## Effect of biaxial strain in the (001) plane on the volume per atom of Cd4Te2SeS (Pm)

At which biaxial strain in the (001) plane does the volume per atom of Cd4Te2SeS (Pm) reach 29.9 Å³, within 0.1 Å³? Calculations with PBEsol in VASP answer this question. Only the following settings are available for the runs: -2.4, -1.2, 0, +1.2 and +2.4 %.

With the first setting, 0 %, the value is 30.2 Å³. Because stretching a crystal usually gives it more volume, a value that is too high calls for a move toward -2.4 %. The run there gives 29.6 Å³. From a linear estimate through the last two runs, the target lies at about -1.2 %. The closest setting, -1.2 %, gives 29.9 Å³. With this, the search is complete after three runs.